At which shear strain between [0001] and [1-100] does the mean nearest-neighbour distance of Sn2Pb2SeS3 (R3m) reach 2.888 Å, within 0.002 Å? Calculations with PET-MAD-S 1.6 in UPET answer this. We can run at 0, +1.8, +3.6 and +5.4 %. No other settings are possible.

First run: at 0 %, the value is 2.959 Å. The first run at an extreme setting gave a value that was too high. This leaves settings on one side only. We therefore try +1.8 %. The result is 2.893 Å. Not far enough yet. Continuing in the same direction to +3.6 % gives 2.889 Å. The result lies within the tolerance. No further runs are needed.